The aim was to find the strain along [111] under uniaxial stress at which the minimum optical phonon frequency of MnAlCoSi (F-43m) reached 240.8 cm⁻¹, within 0.3 cm⁻¹. This was determined by calculations with PET-OMat-S in UPET 0.3.1. Runs were possible only at the following settings: -0.75, 0, +0.75 and +1.5 %.

At 0 %, the initial calculation yielded 240.0 cm⁻¹. The result fell short of the target. With only one run, the direction of change was not yet known, so a further run was made at +0.75 %, which gave 234.8 cm⁻¹.

Reversing the direction, the next run was made at −0.75 %, where the value was 240.8 cm⁻¹. This met the target of 240.8 cm⁻¹ within the tolerance, and no further runs were made.